Among 12 films with (001) faces that contain oxygen, one with an electron affinity of 4.1 eV is sought, within 0.2 eV. The candidates are calculated one by one with LAK in VASP. Before these calculations, all structures had been relaxed with PBE. The table below lists the band gap of each candidate. These values come from earlier calculations.

| candidate | crystal structure | film | band gap (eV) |
|---|---|---|---|
| NiWO4(001) | P2/c | 5.0 Å | 1.844 |
| KSeClO3(001) | – | 7 Å, Se at the surface | 1.603 |
| TiO2(001) | C2/m | 6.3 Å | 3.066 |
| Ag2SO4(001) | Fddd | 6.1 Å | 2.035 |
| SiO2(001) | P4_12_12 | 8.9 Å | 3.987 |
| LuScO3(001) | C2/m | 5.9 Å | 4.038 |
| KClO4(001) | – | 7 Å, O at the surface | 6.179 |
| SrO(001) | rock salt | 10.4 Å | 2.686 |
| ZnSn2O5(001) | Cmcm | 5.2 Å | 0.361 |
| LiAlO2(001) | P4_12_12 | 9.4 Å | 4.364 |
| SnO2(001) | I4_1/amd | 15.6 Å | 0.374 |
| GeO2(001) | P4_12_12 | 9.1 Å | 2.596 |

Among films with (001) faces that contain oxygen, a larger band gap usually goes with a smaller electron affinity. The search uses this to pick the next candidate.

First, Ag2SO4(001) is calculated. It gives 4.7 eV. The value is too high. The next crystal, GeO2(001), has a larger band gap of 2.596 eV. The result is 5.9 eV. GeO2(001) did not follow the tendency. Its result is further from the target. The band gap is not the whole story, and the search goes on. To bring the value down, you take LiAlO2(001), with a larger band gap (4.364 eV), and obtain 2.3 eV. A straight line through the last two results puts the target at a band gap of about 3.480 eV. Of the crystals left, TiO2(001) comes nearest, with 3.066 eV. It gives 4.2 eV. The result is within the tolerance of the target. This crystal is the answer, found after four runs.